The lattice parameter b of HfTi2NbSi4 (Pmmm) should come to 4.365 Å, within 0.009 Å. I searched for the pressure that does this, using PBEsol in VASP 6.6.1. The calculations can only be done at 0, 2.5, 5 and 7.5 GPa, so those are the values to pick from.

At 0 GPa, the result was 4.431 Å.

So far the value is too high. Since pressure usually shortens the lattice parameters, the next setting should be 5 GPa. It gives 4.340 Å.

A straight line through the last two runs reaches the target at about 3.6 GPa. The nearest available setting is 2.5 GPa. It gave 4.385 Å.

2.5 GPa and 5 GPa are neighbours among the settings. The target of 4.365 Å lies between their results, but neither is within the tolerance. The closest is 2.5 GPa, with 4.385 Å. A straight line between the two reaches the target at about 3.6 GPa.